Using r2SCAN in GPAW 26.7.0, we calculate the ionisation energy of 17 films that contain carbon one after the other until one of them comes within 0.10 eV of 4.85 eV. The candidates and their band gap, as known from earlier calculations, are these:

<table>
<tr><th>candidate</th><th>crystal structure</th><th>film</th><th>band gap (eV)</th></tr>
<tr><td>CaC2(001)</td><td>I4/mmm</td><td>6.3 Å</td><td>2.5</td></tr>
<tr><td>Na2PdC2(11-20)</td><td>P-3m1</td><td>8.9 Å</td><td>0.8</td></tr>
<tr><td>LiC(100)</td><td>Immm</td><td>10.9 Å</td><td>3.7</td></tr>
<tr><td>Si3C(11-20)</td><td>P3m1</td><td>8.4 Å</td><td>0.3</td></tr>
<tr><td>Si2GeC(110)</td><td>I-42d</td><td>3.5 Å</td><td>0.9</td></tr>
<tr><td>ZrSiC2(10-10)</td><td>P6_3mc</td><td>14.2 Å</td><td>0.2</td></tr>
<tr><td>GeC5(11-20)</td><td>P3m1</td><td>8.3 Å</td><td>0.6</td></tr>
<tr><td>Na2PtC2(11-20)</td><td>P-3m1</td><td>6.8 Å</td><td>0.2</td></tr>
<tr><td>Al2CO(11-20)</td><td>P-6m2</td><td>5.2 Å</td><td>2.2</td></tr>
<tr><td>CdCN2(10-10)</td><td>R-3m</td><td>6.1 Å</td><td>0.8</td></tr>
<tr><td>CsCSN(100)</td><td>Pnma</td><td>12.3 Å</td><td>4.9</td></tr>
<tr><td>Cs2PtC2(11-20)</td><td>P-3m1</td><td>11.5 Å</td><td>1.1</td></tr>
<tr><td>GeSiC2(100)</td><td>P-4m2</td><td>7.9 Å, H-capped</td><td>2.5</td></tr>
<tr><td>MgAl2C2(10-11)</td><td>P-3m1</td><td>10.5 Å</td><td>1.9</td></tr>
<tr><td>CsCN(010)</td><td>Amm2</td><td>17.2 Å</td><td>4.8</td></tr>
<tr><td>BaMgC2O6(11-20)</td><td>R-3m</td><td>5.0 Å</td><td>4.7</td></tr>
<tr><td>HfSi2C3(110)</td><td>Cmc2_1</td><td>9.9 Å</td><td>1.0</td></tr>
</table>

In films that contain carbon, as earlier results show, the ionisation energy is mostly higher when the band gap is larger. This served as our guide in the search.

1. Our first candidate, Si2GeC(110), gives an ionisation energy of 5.12 eV.
2. Since the value is too high, the next choice is GeC5(11-20), with a smaller band gap of 0.6 eV. Its result is 5.03 eV.
3. The result is above the target. We therefore pick ZrSiC2(10-10), whose band gap is smaller at 0.2 eV, and obtain 3.08 eV.
4. The result is below the target. We therefore pick Si3C(11-20), whose band gap is larger at 0.3 eV, and obtain 4.81 eV.

That matches the target of 4.85 eV, and the search stops after four runs.